The aim is to find the biaxial strain in the (001) plane at which ZnAl2O4 (spinel) has a band gap of 5.774 eV, to within 0.010 eV. Each trial setting is calculated with HSE06@PBE using GPAW. The atomic positions and cell shapes had already been relaxed with PBE, not with the method used for these calculations. Runs are available at -2.4, -1.6, -0.8 and 0 % and at no other settings.

At 0 %, the starting point, the calculation yields 5.683 eV.
With the starting setting at the edge of what is available and its result below the target, the search can only proceed in one direction. It moves to -1.6 %, where the calculation returns 5.810 eV.
At -0.8 %, the available setting closest to the linear estimate of -1.15 % from the last two runs, the result is 5.748 eV.
Since -1.6 % and -0.8 % are neighbours among the available settings and the target of 5.774 eV lies between their results, there is nothing further to try. Neither result is within the tolerance. The nearer one belongs to -0.8 %, at 5.748 eV. Interpolating linearly between them, the target would be met at roughly -1.14 %.

The table below lists every run described above, in the order in which it was made.

```
strain (%)	band gap (eV)
0	5.683
-1.6	5.810
-0.8	5.748
```